# A target electron mean free path at 300 K: choosing among crystals of the Cu3Au type

To find which of 12 crystals of the Cu3Au type has an electron mean free path at 300 K of 4.5 nm, within 0.3 nm, we run r2SCAN calculations in the unnamed plane-wave code on one candidate at a time.

The table below lists the Fermi velocity of every candidate, taken from earlier calculations.

```
candidate  mean Fermi velocity (×10⁵ m/s)
HfAl3                                 8.5
TaRu3                                 5.1
AgW3                                  6.8
Zr3Al                                 3.3
AgPt3                                 4.4
ZnPt3                                 4.6
ZrAl3                                 7.6
TiRh3                                 4.4
NbIr3                                 6.6
Zr3Hf                                 4.5
TiAl3                                 5.4
HfIr3                                 5.2
```

We can use a trend from earlier results: in crystals of the Cu3Au type, a higher Fermi velocity usually comes with a longer electron mean free path at 300 K.

The first candidate is HfIr3, with an electron mean free path at 300 K of 9.9 nm.

That is too high, so the next crystal should have a lower Fermi velocity: Zr3Al, with 3.3 ×10⁵ m/s. It gives 4.3 nm.

That is close enough to the target of 4.5 nm, so this crystal is the answer.